The aim of this experiment is to find the biaxial strain in its plane at which WSe2 (single layer) has an electron affinity of 3.54 eV, with a tolerance of 0.02 eV. The runs use HSE06@PBE in GPAW 26.7.0. Lattice and atomic positions were taken from an earlier relaxation carried out with PBE. Calculations are available only at the following settings: -1, 0, +1 and +2 %.

At 0 %, the starting point, the calculation gives 3.19 eV.

The result falls short of the target. With only one run the direction is unclear, so -1 % is tried as a second point and gives 3.13 eV.

This went the wrong way. A run on the opposite side, at +1 %, gives 3.37 eV.

The last two runs, joined by a straight line, point to roughly +2.4 %. The closest setting that can be used is +2 %, and it yields 3.54 eV.

The deviation from the target is now within the tolerance. The search therefore ends after four runs.